Selecting from crystals that contain silicon by formation energy

Target: a formation energy of −2.83 eV/atom, within 0.09 eV/atom, among 9 crystals that contain silicon. Candidates are run one by one with PBE+U in VASP.

The table gives the known mean atomic mass for every candidate.

```
candidate,structure,mean atomic mass (u)
BaGdSi4N7,P6_3mc,38.8
KCr3Si2O9,Cmcm,26.3
CaMn2Si2O8,P1,25.7
K2CrSi3O9,P1,23.9
Gd2CoNi2Si6,P2/m,59.9
MnAu2SiO4,Pc,67.6
Fe4SiO8,P-1,29.2
Eu6Zn23Si,Fm-3m,81.5
Mn2CdSiO5,P4/nmm,36.7
```

Earlier results for crystals that contain silicon show that those with a higher mean atomic mass mostly have a higher formation energy. This guides the choice here. The search starts with MnAu2SiO4, which gives −1.68 eV/atom. Too high. Next comes BaGdSi4N7, with a lower mean atomic mass of 38.8 u, giving −1.42 eV/atom. BaGdSi4N7 goes the wrong way despite its mean atomic mass. Other factors count too, and the search continues. To bring the value down, a crystal with a lower mean atomic mass is taken: CaMn2Si2O8, at 25.7 u. Its result is −2.79 eV/atom. With this result the search is complete: this crystal meets −2.83 eV/atom.